**Mean nearest-neighbour distance of HfTi2CN2 (P3m1) versus biaxial strain in the (0001) plane: search for a target value**

The mean nearest-neighbour distance of HfTi2CN2 (P3m1) should reach 2.14 Å, within 0.01 Å. The biaxial strain in the (0001) plane needed for this is found by PBEsol calculations in CP2K 2026.2. Calculations are available only at -1.2, 0, +1.2 and +2.4 %.

Starting at 0 %, the result is 2.16 Å. The result so far is too high. The search continues on the side indicated by the fact that stretching a crystal usually moves its atoms apart, with -1.2 % giving 2.14 Å. This lies within the tolerance, and the search is complete.